# Which of the single layers has the wanted ionisation energy

The question is which of 14 single layers reaches an ionisation energy of 5.45 eV within 0.10 eV. Each candidate gets its own HSE03 calculation in VASP 6.6.1. The crystal structures were relaxed beforehand with PBEsol, not with the method used here. I list the band gap of each candidate here, as known from earlier calculations.

| candidate | band gap (eV) |
|---|---|
| Sc2Te2Se | 1.1 |
| Ga3As2N | 1.0 |
| Sn3Se4S2 | 1.6 |
| GeO | 3.0 |
| CoCl2 | 3.6 |
| PbBi2Te4 | 1.3 |
| Zr2TeSeS2 | 0.6 |
| ZnTe | 1.7 |
| SbAsTe2Se | 0.9 |
| BiSbTeSe2 | 1.2 |
| AlBN2 | 4.3 |
| PbCl2 | 3.8 |
| Mg2Zn2Br7Cl | 4.8 |
| Sb4Se5S | 1.4 |

Among single layers, a larger band gap has mostly gone with a higher ionisation energy in earlier results, so I let that guide which candidate to try.

1. The first candidate is GeO, and its ionisation energy comes out as 6.08 eV.
2. To bring the value down I go to a smaller band gap: ZnTe at 1.7 eV gives 5.46 eV.

This is the crystal I was looking for.